Looking through crystals of space group R-3c that contain oxygen for a crystal of the right linear thermal expansion coefficient at 300 K

Among 13 crystals of space group R-3c that contain oxygen, the goal is a linear thermal expansion coefficient at 300 K of 8.54 ×10⁻⁶/K, within 1.00 ×10⁻⁶/K. Candidates are calculated individually with PBEsol using VASP.

Here is the shear modulus for each candidate, taken from earlier calculations:

```
candidate  shear modulus (GPa)
La2O3                       42
Rh2O3                      106
ScBO3                       81
In2O3                       63
InBO3                       72
Ga2O3                       95
CdCO3                       35
Ti2O3                       89
NaNO3                       14
MgCO3                       67
LiNO3                       29
LuBO3                       66
ZnCO3                       55
```

For crystals of space group R-3c that contain oxygen, earlier results show that those with a higher shear modulus mostly have a smaller linear thermal expansion coefficient at 300 K. That helps decide which candidate to try next.

For the first calculation I took Ti2O3. The result is 5.69 ×10⁻⁶/K.

That falls short, so the next candidate is InBO3, with a lower shear modulus of 72 GPa. Its result is 4.78 ×10⁻⁶/K.

With InBO3 the value went the wrong way, contrary to the expected trend. The shear modulus clearly does not determine everything. Since the result is too low, I moved to a crystal with a lower shear modulus, namely In2O3 (63 GPa), which gives 6.20 ×10⁻⁶/K.

A linear estimate based on the last two results points to a shear modulus of around 48 GPa. I took La2O3, whose shear modulus of 42 GPa is closest, and got 7.55 ×10⁻⁶/K.

With this result the crystal counts as a match for 8.54 ×10⁻⁶/K, and no further candidates need to be checked.